Finding the biaxial strain in the (0001) plane that gives GeBiSbTe4 (R3m) a prescribed mean nearest-neighbour distance

For GeBiSbTe4 (R3m), the mean nearest-neighbour distance depends on the biaxial strain in the (0001) plane. The aim is to find the setting that gives 3.084 Å within a tolerance of 0.002 Å, and rVV10 calculations in the unnamed code are used for this. Only a limited set of settings is available for the calculations, namely -1.6, -0.8, 0, +0.8 and +1.6 %.

The first run, at 0 %, gives 3.067 Å. It is known that stretching a crystal usually moves its atoms apart. With the current value too low, the setting is therefore moved to +1.6 %, and 3.083 Å is obtained. The result agrees with the target within the tolerance, so the search is stopped after two runs.